The biaxial strain in the (100) plane at which YC2 (I4/mmm) reaches a set Fermi velocity

The task is to find the biaxial strain in the (100) plane at which the Fermi velocity of YC2 (I4/mmm) reaches 8.595 ×10⁵ m/s, within 0.030 ×10⁵ m/s. Calculations with PBE in GPAW answer this. Calculations are available only at 0, +1, +2 and +3 %.

Run 1 is at 0 % and gives 9.218 ×10⁵ m/s. A value that is too high came from the first run. That run used a setting at the end of the range. The remaining candidates all lie on one side. +2 % comes next. The result is 8.774 ×10⁵ m/s. A linear estimate from the last two runs puts the target near +2.8 %. The closest setting that can be used is +3 %. The run there gives 8.579 ×10⁵ m/s. The target of 8.595 ×10⁵ m/s is reached within the tolerance. The search ends after three runs.